Finding the strain along [010] under uniaxial stress that gives W4Te3Se5 (Cm) the wanted volume per atom

We're searching for the strain along [010] under uniaxial stress that gives W4Te3Se5 (Cm) a volume per atom of 22.468 Å³, plus or minus 0.020 Å³, by running r2SCAN+D3(BJ) in VASP at several settings. The set of possible runs is limited to 0, +1.2, +2.4 and +3.6 %.

Our first setting is +3.6 %, and it gives 22.965 Å³. The current value is too high. It is known that stretching a crystal usually gives it more volume. Following that, the next setting is +2.4 %, with a result of 22.811 Å³. Using a straight line through the two latest runs, we'd expect the target at about -0.3 %. We run the nearest setting, 0 %, and get 22.481 Å³. Since this is within the tolerance of the target value, there is no need for another run.